This search goes through 13 crystals that contain cobalt one at a time, calculating the formation energy with PBE in GPAW, until one reaches -1.4996 eV/atom within 0.0500 eV/atom.

The table below gives the mean nearest-neighbour distance of every candidate, taken from earlier calculations.

```
candidate            mean nearest-neighbour distance (Å)
ZrCoP (P-62m)                                     2.4699
MnAlCoCu (P4mm)                                   2.5189
Al3Co (P4_2/mnm)                                  2.3661
SrCoSeO2 (P4/mmm)                                 2.2676
Co3Cu3Sn2 (R-3m)                                  2.5638
AlCo3 (Immm)                                      2.4582
Co2Cu4PtRu (P4mm)                                 2.5383
CoNi2Pd (F-43m)                                   2.5213
FeCoNiPt (Pmmm)                                   2.5806
CoRh (C2/m)                                       2.5528
CaCo2O4 (C2/c)                                    1.9057
TiCo2MoSi2 (Pmn2_1)                               2.3738
CoIrSi2 (Pmn2_1)                                  2.3380
```

As a guide: in earlier results for crystals that contain cobalt, a larger mean nearest-neighbour distance usually came with a higher formation energy.

The calculation for ZrCoP, the first candidate, gives -1.0903 eV/atom.

That is too high, so a crystal with a smaller mean nearest-neighbour distance is next: Al3Co, whose mean nearest-neighbour distance is 2.3661 Å. It gives -0.3885 eV/atom.

Against expectation, Al3Co lands further from the target. Mean nearest-neighbour distance is evidently not the only factor, and the search continues. Since that is too high, CaCo2O4 is run next for its smaller mean nearest-neighbour distance (1.9057 Å). It gives -1.4899 eV/atom.

This crystal meets the target of -1.4996 eV/atom, so no further candidates need checking.